Our question is at what biaxial strain in the (001) plane the minimum direct gap of AlGa2As3 (I-4m2) reaches 1.060 eV, allowing a tolerance of 0.020 eV. To answer it, we run calculations with MS2 in VASP 6.6.1. Only -2.4, -1.2, 0, +1.2 and +2.4 % are available as settings for the runs, and any answer must be chosen from among them.

At +1.2 %, the starting point of the search, the result is 1.237 eV.

This is too high, but from a single run we cannot yet tell which way to go, so we make a second run at +2.4 %. It gives 1.051 eV. That result is close enough to the target, 1.060 eV, and the search ends after two runs.